### Finding the biaxial strain in the (100) plane at which FeMoB2 (Pmc2_1) has the in-plane stress we want

Take FeMoB2 (Pmc2_1). We change its biaxial strain in the (100) plane until the in-plane stress is -5.780 GPa, within 1.000 GPa. The calculations are PBEsol, done in GPAW. The catch is that runs exist for -2, -1, +1 and +2 % and for nothing in between.

The search begins at -2 %, which gives -12.219 GPa. Right now we are too low. From physics, more stretching needs more tensile stress. So the next run should use +1 %. That run gives 5.574 GPa.

Draw a straight line through the last two runs. It hits the target at about -0.9 %. The nearest setting we can use is -1 %, and it gives -5.957 GPa. This is close enough to -5.780 GPa. We are done, after three runs.